### Melting point across crystals of space group I-42d: locating a wanted value

The task is to find which of 12 crystals of space group I-42d has a melting point of 1032.73 K, within 20.00 K. The melting point is calculated for one candidate at a time with PBEsol in VASP. A machine-learned potential gave a first melting point, which was then corrected to PBEsol.

The following table gives the Debye temperature for each candidate, as obtained in earlier calculations.

```
candidate  elastic Debye temperature (K)
CdGeAs2                           258.44
GaCuS2                            368.02
CdGeP2                            333.97
ZnGeP2                            426.49
GaAgTe2                           186.85
CdSiAs2                           291.44
AlCuS2                            404.31
ZnSiAs2                           364.81
CdSnAs2                           225.12
ZnGeAs2                           321.17
GaCuSe2                           279.98
ZnSnAs2                           272.46
```

The search is guided by a trend seen in earlier results for crystals of space group I-42d. Those with a higher Debye temperature mostly also have a higher melting point.

We start with CdGeAs2, which gives 692.07 K. Since the value is too low, we pick ZnSiAs2, whose Debye temperature is higher at 364.81 K. The calculation gives 1049.19 K. This crystal therefore meets the target of 1032.73 K, and the search is complete after two runs.